**Finding the pressure that gives H5C5N3O (P-1) its wanted density**

This search targets a density of 1.99 g/cm³, within 0.02 g/cm³, for H5C5N3O (P-1). The variable is the pressure, and r2SCAN+D3(BJ) calculations in the unnamed plane-wave code supply each value. Runs are available at 0, 2, 4, 6 and 8 GPa and at no other settings.

Starting at 6 GPa, we find 1.93 g/cm³. The value so far is too low. Since pressure raises the density, the search moves to 8 GPa, which gives 2.00 g/cm³.

With this result inside the tolerance, the search concludes. The runs, interpolated, give exactly 1.99 g/cm³ at about 7.71 GPa.